## Screening crystals that contain chlorine for a given minimum direct gap

This section identifies which of 10 crystals that contain chlorine reaches a minimum direct gap of 1.2 eV to within 0.3 eV. Each candidate is calculated in turn with GLLB-SC in GPAW. Prior to these calculations, the structures were relaxed with r2SCAN. Below, each candidate is listed with its known mean atomic mass.

| candidate | structure | mean atomic mass (u) |
|---|---|---|
| PbHCl | P4/nmm | 81 |
| ZrBN2Cl | I-4m2 | 33 |
| Cs2TiCl6 | Fm-3m | 58 |
| Sr2Cl2O | Cmmm | 52 |
| KCl | rock salt | 37 |
| BaCl2 | Pnma | 69 |
| KClO3 | R3m | 25 |
| Cs4As3Cl3 | Cm | 86 |
| SrClF | P4/nmm | 47 |
| Cs2AgPCl6 | Fm-3m | 62 |

The choice of candidates follows a trend from earlier results for crystals that contain chlorine: a higher mean atomic mass mostly comes with a smaller minimum direct gap.

KCl is calculated first and gives a minimum direct gap of 9.9 eV. This is above the target, so a crystal with a higher mean atomic mass is next: Cs4As3Cl3, with 86 u. It gives 1.2 eV. This crystal is therefore the one sought, found after two runs.